The aim here is to find the strain along [0001] under uniaxial stress at which the density of ZrHfWC (P-6m2) comes to 12.25 g/cm³, within 0.01 g/cm³. Each step is a PBEsol calculation run in Quantum ESPRESSO. Calculations are available only at -3, -2, -1 and 0 %, so the answer has to be one of these settings.

The search opens with a run at 0 %, which gives 12.07 g/cm³. With the value too low, the relevant fact is that stretching a crystal usually lowers its density. Accordingly the next run uses -2 %, giving 12.19 g/cm³. Fitting a straight line to the last two runs puts the target at about -3.0 %. We take -3 %, as close as we can get, and find 12.25 g/cm³. This is within the tolerance, so the search ends here.